The question here is at which biaxial strain in the (010) plane the mean nearest-neighbour distance of LaGdRu4Si4 (Cmmm) reaches 2.5362 Å, within 0.0005 Å. I answer it with calculations using PBEsol in VASP. The setup allows runs at -0.5, 0, +0.5 and +1 %, with no settings in between or beyond these.

I start at 0 %, which gives 2.5329 Å. The value so far is too low. Since stretching a crystal usually moves its atoms apart, the next run moves to +1 %, which gives 2.5402 Å. From the last two runs, a linear estimate gives +0.45 %. The closest setting available is +0.5 %, and it gives 2.5364 Å. This lies within the tolerance of the target, so the search ends here.